**Finding the biaxial strain in the (10-10) plane at which Cr2AlC (P6_3/mmc) reaches a given density**

Using UPET and PET-OMat-S, we sought the biaxial strain in the (10-10) plane at which the density of Cr2AlC (P6_3/mmc) comes to 5.27 g/cm³, with a tolerance of 0.02 g/cm³. The calculations are limited to -2, -1, 0, +1 and +2 %.

At 0 %, the starting value is 5.35 g/cm³. Because stretching a crystal usually lowers its density, a result that is too high points to +2 %. That run gives 5.19 g/cm³. A linear estimate from the last two runs puts the target at about +1.0 %, so we run the closest setting, +1 %, and get 5.27 g/cm³. That is within tolerance, so no further run is needed. The search took three runs.

The table lists every run above in order.

| strain (%) | density (g/cm³) |
|---|---|
| 0 | 5.35 |
| 2 | 5.19 |
| 1 | 5.27 |